We want to find the biaxial strain in the (001) plane at which the minimum direct gap of KLaTi2O6 (Amm2) reaches 2.54 eV, within 0.03 eV. To answer this, we run calculations with LDA in CP2K. The calculations use crystal structures that we relax beforehand with PBE. The calculations are possible at -1.5, -0.75, 0, +0.75 and +1.5 % and at no other setting.

We start at +1.5 % and obtain 2.62 eV.

I start at one end of the range, and the result is too high. This leaves settings on one side only. With +0.75 %, the value becomes 2.53 eV. The result falls within the tolerance, so no further run is needed.